At what pressure does LaLuMgO4 (Aem2) reach a density of 7.639 g/cm³, to within 0.020 g/cm³? Calculations with r2SCAN in VASP 6.6.1 can settle this. For this one, runs can be done at 0, 2, 4 and 6 GPa and nowhere in between.

The run at 0 GPa is the starting point, and it yields 7.442 g/cm³. The value so far is too low. Since pressure raises the density, the next setting to try is 4 GPa, and that gives 7.648 g/cm³. The result is within the tolerance around the target, which ends the search after two runs. For exactly 7.639 g/cm³, interpolation between the runs gives about 3.83 GPa.